# Tuning the mean nearest-neighbour distance of Li4MnCo3O8 (R-3m) by biaxial strain in the (0001) plane

Which biaxial strain in the (0001) plane gives Li4MnCo3O8 (R-3m) a mean nearest-neighbour distance of 1.9824 Å, within 0.0010 Å? Runs with PET-OMat-S in UPET 0.3.1 settle it. Calculations can be done at -3, -2, -1 and 0 % and at no other setting.

The first run, at -2 %, gives 1.9733 Å.

So far the result is too low. Because stretching a crystal usually moves its atoms apart, the search moves to 0 %, which gives 1.9910 Å.

A straight line through the two latest runs points to about -1.0 %. The run at -1 %, closest to it, gives 1.9822 Å.

That result is close enough to 1.9824 Å. The search stops after three runs.